This section seeks, among 14 crystals of space group P-3m1 that contain oxygen, a crystal whose density equals 3.9 g/cm³ to within 0.1 g/cm³, with each candidate calculated in turn using PBE as implemented in VASP. For all candidates the mean atomic mass is known in advance, as the following table shows.

```
candidate   mean atomic mass (u)
LaLuSc2O6                   50.0
La2O3                       65.2
Ba3SrNb2O9                  55.3
La2SO2                      68.4
Mg3ZnO4                     25.3
BaAg2O2                     77.0
AlGa3Au4O8                  72.0
CsAu3O2                    126.0
Ba3Nb2ZnO9                  53.8
CsCu3O2                     59.3
CsAg3O2                     81.4
MgNiO2                      28.7
HfCu2GeO4                   55.3
Ga3InCu4O8                  44.1
```

The choice of candidates is guided by earlier results for crystals of space group P-3m1 that contain oxygen, in which the density is mostly higher where the mean atomic mass is higher.

The first crystal calculated is LaLuSc2O6, which gives 5.8 g/cm³. The result is too high, so a candidate with a lower mean atomic mass is needed, and Mg3ZnO4, at 25.3 u, gives 3.7 g/cm³. A linear estimate from the two latest results gives a mean atomic mass of about 27.7 u for the target, and MgNiO2, which at 28.7 u comes nearest among the remaining crystals, gives 5.1 g/cm³. Across the three runs carried out, no crystal met the requirement. The guiding rule and the values already obtained indicate that the desired mean atomic mass should lie between 25.3 u and 28.7 u, and because none of the untried candidates falls inside these bounds, the search was brought to an end. The nearest value was found for Mg3ZnO4, namely 3.7 g/cm³.